Using UPET with PET-OMAD-S, runs at several values of the share of In replaced by Sc are made until the lattice parameter c of NaInS2 (R-3m) is within 0.01 Å of 19.66 Å. Runs are available only at the following settings: 0, 33.3, 66.7 and 100 %.

The search starts at 33.3 %, which gives 19.86 Å.
The value is above the target, and a single run cannot tell the direction. A second run at 100 % gives 19.66 Å.
This result is close enough to the target of 19.66 Å, and the search stops after two runs.